The thickness of a film with (110) faces that gives Co (fcc) a chosen net spin moment per atom

This search looks for the thickness of a film with (110) faces that brings the net spin moment per atom of Co (fcc) to 1.678 μB. A deviation of up to 0.004 μB is accepted. All runs use PBEsol in GPAW. The set of possible settings was limited to 3.7, 6.1, 8.6 and 11 Å.

A first calculation at 3.7 Å returns 1.813 μB.
Since the first setting lies at one end of the range, a result that is too high leaves only one side open. The search moves to 8.6 Å. This run gives 1.689 μB.
The target has not yet been reached in this direction. We go on to 11 Å. The result is 1.680 μB.
This value meets the target of 1.678 μB within the tolerance. The search is complete.